For Ge5Se3S2 (C2/m), we look for the pressure that brings the density to 5.310 g/cm³, allowing a tolerance of 0.006 g/cm³. Each run is an r2SCAN calculation in VASP. The settings open to us are limited to 0, 0.5, 1 and 1.5 GPa, so only these can be considered.

Our starting point is 0 GPa. There the result is 5.225 g/cm³. The result is too low. Physics helps with the next choice here: pressure raises the density. Following this, we move to 1 GPa, which gives 5.306 g/cm³. With this, the target of 5.310 g/cm³ is met within the tolerance, and we stop.